Which of these 8 crystals that contain zirconium reaches a Fermi velocity of 3.748 ×10⁵ m/s? A miss of up to 0.200 ×10⁵ m/s is allowed. We compute the Fermi velocity of one candidate after another, using revPBE in GPAW 26.7.0. The calculations used structures already relaxed with a different method, PBEsol.

We start from the mean atomic mass, which is known for all candidates:

| candidate | mean atomic mass (u) |
|---|---|
| ZrHfCN (P4/mmm) | 73.93 |
| Zr2NiPt (P4/mmm) | 109.06 |
| Zr2AgPt (P4/mmm) | 121.35 |
| Zr2CuPt (P4/mmm) | 110.27 |
| ZrVCN (P3m1) | 42.05 |
| ZrAu2 (I4/mmm) | 161.72 |
| ZrGeSnC (Pmm2) | 73.64 |
| ZrTiN2 (P4/mmm) | 41.78 |

We use a rule from earlier results for crystals that contain zirconium. A higher mean atomic mass usually comes with a lower Fermi velocity. This guides the choice.

Our first choice is ZrTiN2. The calculation gives 7.454 ×10⁵ m/s.

Too high. The next candidate should have a higher mean atomic mass. We take Zr2CuPt (110.27 u), which gives 3.727 ×10⁵ m/s.

That matches 3.748 ×10⁵ m/s. The search ends after two runs.